**Finding a crystal with a given change in volume per atom among point defects in crystals that contain sulfur**

The question is which of 10 point defects in crystals that contain sulfur has a change in volume per atom of -2.039 %, within 0.400 %. It is answered by calculating the change in volume per atom of the candidates one by one, with r2SCAN+rVV10 in VASP 6.6.1.

The table below gives the distance to the site's neighbours for each candidate, as obtained in earlier calculations.

```json
[
  {"candidate": "Ge2SeS", "crystal structure": "Pm", "defect": "25% As", "mean distance to neighbours (Å)": 2.50},
  {"candidate": "Mo2Te3S", "crystal structure": "Cm", "defect": "16.7% P", "mean distance to neighbours (Å)": 2.41},
  {"candidate": "WMo3S8", "crystal structure": "Pmm2", "defect": "Sb-doped, cell of 24 atoms", "mean distance to neighbours (Å)": 2.77},
  {"candidate": "ZrS2", "crystal structure": "CdI2 type", "defect": "W-doped, cell of 27 atoms", "mean distance to neighbours (Å)": 2.46},
  {"candidate": "Cd3TeSeS", "crystal structure": "P3m1", "defect": "Sb-doped, −1.5% biaxial strain in the (0001) plane, cell of 24 atoms", "mean distance to neighbours (Å)": 2.74},
  {"candidate": "PtTeS", "crystal structure": "P3m1", "defect": "25% Sb", "mean distance to neighbours (Å)": 2.68},
  {"candidate": "SnS2", "crystal structure": "P6_3mc", "defect": "25% Hf", "mean distance to neighbours (Å)": 2.54},
  {"candidate": "Te4S5", "crystal structure": "P1", "defect": "25% Sb", "mean distance to neighbours (Å)": 2.48},
  {"candidate": "TaW2MoS8", "crystal structure": "Pmm2", "defect": "Bi-doped, cell of 24 atoms", "mean distance to neighbours (Å)": 2.65},
  {"candidate": "GeS", "crystal structure": "Pnma", "defect": "I-doped, cell of 32 atoms", "mean distance to neighbours (Å)": 2.95}
]
```

From earlier results it is known that, for point defects in crystals that contain sulfur, the change in volume per atom is mostly larger when the distance to the site's neighbours is larger. This rule, which is limited to point defects in crystals that contain sulfur, is followed here.

To begin with, the change in volume per atom of Sb-doped WMo3S8 is calculated. It is 2.950 %.

A smaller distance to the site's neighbours should bring the value down, so SnS2 with 25% Hf is chosen, with 2.54 Å. Its result is -0.350 %.

If a straight line is drawn through the last two results, the target is expected at a distance to the site's neighbours of about 2.42 Å. The closest candidate left is Mo2Te3S with 16.7% P (2.41 Å), for which -5.588 % is obtained.

From the last two results, a straight line suggests a distance to the site's neighbours of about 2.50 Å. The candidate closest to this is Ge2SeS with 25% As, with 2.50 Å, and a value of -2.164 % is found.

With this crystal the target is reached, so no further candidates need to be calculated.